Matching a target elastic constant C11 within crystals of three elements

This search goes through 12 crystals of three elements to find one with an elastic constant C11 of 209.61 GPa, within 20.00 GPa. The elastic constant C11 is calculated for one candidate at a time, using PET-OMAD-S in UPET.

Here is the mean nearest-neighbour distance of each candidate, taken from earlier calculations.

| candidate | structure | mean nearest-neighbour distance (Å) |
|---|---|---|
| Mg2PI | R-3m | 2.729 |
| TiNb2Ru3 | P4/mmm | 2.674 |
| VMo3N4 | P-6m2 | 2.125 |
| NaSbTe2 | R-3m | 3.106 |
| AlCuRh2 | P4/mmm | 2.549 |
| Sc2AlN3 | I4/mmm | 2.094 |
| TaNbAs2 | R-3m | 2.607 |
| AlIn2As3 | P3m1 | 2.543 |
| NaBiSe2 | R-3m | 2.958 |
| AlB2N3 | P3m1 | 1.612 |
| ZrHfN2 | P-6m2 | 2.253 |
| MoSiC2 | P6_3mc | 1.920 |

Among crystals of three elements, a larger mean nearest-neighbour distance has mostly gone together with a lower elastic constant C11 in earlier results, which helps guide the choice here.

The first candidate, AlCuRh2, gives 338.94 GPa. That is too high, so we pick a crystal with a larger mean nearest-neighbour distance next: NaBiSe2, whose mean nearest-neighbour distance is 2.958 Å. It gives 68.51 GPa. Drawing a straight line through the last two points, the target should be near a mean nearest-neighbour distance of 2.745 Å. We take Mg2PI (2.729 Å), the nearest one left, and get 103.73 GPa. The result is below the target, so we move to a smaller mean nearest-neighbour distance and try TaNbAs2, at 2.607 Å. It gives 212.61 GPa. This crystal meets the target of 209.61 GPa within the tolerance, and the search ends.